Target: a lattice parameter b of 5.7453 Å for NaLaHf2O6 (Amm2), within 0.0030 Å. The pressure is varied. Runs use PBE in VASP. Runs are available only at 0, 2, 4 and 6 GPa.

The first run is at 0 GPa. It gives 5.7677 Å. Current value: too high. It is known that pressure usually shortens the lattice parameters. That points to 2 GPa, which gives 5.7448 Å. This meets the target of 5.7453 Å. No further runs.